This memo tracks a search over 10 crystals that contain zinc. Target effective hole mass: 0.302 mₑ, within 0.020 mₑ. Runs use HSE06 in VASP, one crystal at a time. Band gap for each candidate, known from earlier calculations:

| candidate | structure | band gap (eV) |
|---|---|---|
| ZnHgSeS | P3m1 | 1.23 |
| ZnGeN2 | R-3m | 2.15 |
| ZnAlPSe | R3m | 2.95 |
| ZnCd3Te3S | Amm2 | 0.87 |
| ZnSiSbAs | C2 | 1.06 |
| ZnCdSn2Sb4 | I-4 | 0.31 |
| ZnIn2Se4 | P-42m | 1.85 |
| ZnO | wurtzite | 2.47 |
| Zn2Ge2Sb3P | C2 | 0.81 |
| ZnTe | zinc blende | 2.17 |

Earlier results on crystals that contain zinc are used here. In that group, the effective hole mass is mostly larger where the band gap is larger. Start: ZnSiSbAs, with an effective hole mass of 0.265 mₑ. Too low. We choose ZnIn2Se4, with a larger band gap of 1.85 eV. It gives 0.356 mₑ. A straight line through the last two results puts the target at a band gap of about 1.38 eV. Of those left, ZnHgSeS comes nearest (1.23 eV). It gives 0.273 mₑ. The search ends here without a match. The expected band gap lies between 1.23 eV and 1.85 eV. This follows from the data collected and the rule used to pick candidates. The untried candidates all lie outside this range. ZnHgSeS came closest, with 0.273 mₑ.